**Identifying a crystal of suitable maximum zone-centre phonon frequency without LO shift among crystals of space group P-42m**

This section searches 10 crystals of space group P-42m for a maximum zone-centre phonon frequency without LO shift of 267.5 cm⁻¹, with a tolerance of 20.0 cm⁻¹. Each candidate is calculated in turn with PET-OMat-S using UPET.

For each candidate, the mean nearest-neighbour distance is known from earlier calculations and is given below.

```
candidate	mean nearest-neighbour distance (Å)
Al5In3Au4	2.6708
In4As2PN	2.4058
Al4As2PN	2.1659
ScGaB2N4	1.7449
YAl2InN4	2.0142
ZrHf2TiO8	2.0036
B4As2PN	1.8382
Mg2CdCu3Sb4	2.7013
Si6GeSn	2.4205
MgZn5Sb4	2.7619
```

Among crystals of space group P-42m, a larger mean nearest-neighbour distance mostly goes with a smaller value of maximum zone-centre phonon frequency without LO shift, according to earlier results. The search makes use of this. The calculation for B4As2PN, taken first, yields 832.2 cm⁻¹. The result lies above the target. The search therefore moves to Mg2CdCu3Sb4, whose mean nearest-neighbour distance is larger at 2.7013 Å, and obtains 219.7 cm⁻¹. The last two results, joined by a straight line, point to a mean nearest-neighbour distance of about 2.6339 Å. Al5In3Au4, with 2.6708 Å, is the closest remaining candidate and gives 276.8 cm⁻¹. This is the crystal that was looked for, and the search ends.